At which biaxial strain in the (0001) plane does the density of Ti3CN2 (P-3m1) reach 5.09 g/cm³, within 0.01 g/cm³? Calculations with PBE in the unnamed plane-wave code answer this. We can run the calculation at 0, +0.5, +1 and +1.5 % only.

At 0 %, the first run gives 5.20 g/cm³. The value so far is too high. We know that stretching a crystal usually lowers its density. So the next setting is +1 %. It gives 5.13 g/cm³. Draw a straight line through the last two results. It meets the target near +1.57 %. So the next run is at +1.5 %, which gives 5.09 g/cm³. The value lies within the tolerance, so we stop.

For reference, the table below shows each run in turn.

| strain (%) | density (g/cm³) |
|---|---|
| 0 | 5.20 |
| 1 | 5.13 |
| 1.5 | 5.09 |